Finding the pressure that gives Si3Ge3N8 (Pm) a target volume per atom

At which pressure does the volume per atom of Si3Ge3N8 (Pm) come to 11.362 Å³, within 0.020 Å³? This is determined here with MACE-MPA-0 calculations carried out in MACE. It should be kept in mind that the runs are restricted to the settings 0, 2, 4 and 6 GPa.

The initial run is made at 6 GPa and gives 11.271 Å³. So far the value is too low. Since pressure lowers the volume per atom, the next setting should lie on the side that corrects this, and 2 GPa was chosen. It gave 11.472 Å³. Drawing a straight line through the last two runs places the target near 4.2 GPa. The closest setting that can be used is 4 GPa, and there the result is 11.369 Å³. This is within the tolerance, and the search ends here after three runs.

The runs discussed so far are summarised in the table below, which keeps the order in which they were performed.

| pressure (GPa) | volume per atom (Å³) |
|---|---|
| 6 | 11.271 |
| 2 | 11.472 |
| 4 | 11.369 |